# Mean nearest-neighbour distance target across crystals that contain aluminium

Target: mean nearest-neighbour distance of 2.56 Å, tolerance 0.02 Å, among 13 crystals that contain aluminium. Mean nearest-neighbour distance is computed per candidate, using RPBE in GPAW 26.7.0.

Mean atomic mass is already known for all candidates:

| candidate | mean atomic mass (u) |
|---|---|
| GaAlP2 (P-4m2) | 39.66 |
| ZrAlAg2BO6 (R3m) | 40.07 |
| Al2PN (P3m1) | 24.74 |
| ScAlN2 (P3m1) | 24.99 |
| AlCo (CsCl type) | 42.96 |
| AlAs (zinc blende) | 50.95 |
| Al2SbAs (P3m1) | 62.66 |
| AlBP2 (P3m1) | 24.93 |
| AlInCu2O4 (P-3m1) | 41.61 |
| Y3AlN4 (P-43m) | 43.72 |
| HfAl3 (I4/mmm) | 64.86 |
| Al5GaP6 (Pmm2) | 32.54 |
| AlInO3 (R3c) | 37.96 |

Earlier results for crystals that contain aluminium show that a higher mean atomic mass mostly comes with a larger mean nearest-neighbour distance. This guides the choice of candidate.

Run 1, HfAl3: 2.81 Å. The result is above target, so Al2SbAs, with a lower mean atomic mass of 62.66 u, is next. It gives 2.56 Å. Target met. This crystal ends the search after two runs.